Search over 12 crystals that contain ruthenium for a density of states near the Fermi level of 0.86 states/eV per atom within 0.02 states/eV per atom. Method: PBE in CP2K, one candidate per run. The geometries come from an earlier relaxation with r2SCAN. Candidates with their known mean atomic mass:

| candidate | structure | mean atomic mass (u) |
|---|---|---|
| TiAgRuW | P4mm | 110.2 |
| ScRuGe | P-62m | 72.9 |
| YRu2P2 | I4/mmm | 70.6 |
| Zr2Ru3MoSi3 | Amm2 | 74.0 |
| Ru4SiC3 | R3 | 58.5 |
| Ti2Al2RhRu3 | P4/mmm | 69.5 |
| RuBiO3 | R3c | 71.6 |
| RhRu2 | Cmcm | 101.7 |
| Ru2Mo2As3C | P3m1 | 78.9 |
| RuMoN | I-4m2 | 70.3 |
| HfTi2RuN4 | P4mm | 53.9 |
| RuMo | P4/mmm | 98.5 |

In earlier results for crystals that contain ruthenium, mean atomic masses and densities of states near the Fermi level mostly rise together, a higher mean atomic mass going with a higher density of states near the Fermi level. This guides the choice.

The first run, for Ru2Mo2As3C, gives 0.95 states/eV per atom. Too high, hence YRu2P2, with mean atomic mass 70.6 u, which is lower. It gives 0.36 states/eV per atom. The last two results, joined by a straight line, point to a mean atomic mass near 77.6 u. Zr2Ru3MoSi3, at 74.0 u, comes nearest and gives 0.58 states/eV per atom. Result: none found. The results so far and the search rule place the wanted mean atomic mass between 74.0 u and 78.9 u, but no untried candidate lies in that range. Closest: Ru2Mo2As3C, with 0.95 states/eV per atom.